Share of Se replaced by S as a handle on the Debye temperature of PbSe (rock salt)

For PbSe (rock salt), the task is to tune the share of Se replaced by S until the Debye temperature is 175.38 K to within 1.00 K. The calculations were done with PET-OMAD-S in UPET 0.3.1. Keep in mind that runs are only possible at 0, 25, 50, 75 and 100 %, so the answer has to be one of those settings.

Starting at 50 %, the result is 189.55 K. That's too high, and from one run there's no telling which way to go, so the second run is at 25 %. It gives 182.24 K. A straight line through the last two runs hits the target at about 2 %. The nearest setting available is 0 %, which gives 175.36 K. Good enough, as it's inside the tolerance, and the search ends there.

Here are all the runs described above, in the order I ran them:

```
share replaced (%)	elastic Debye temperature (K)
50	189.55
25	182.24
0	175.36
```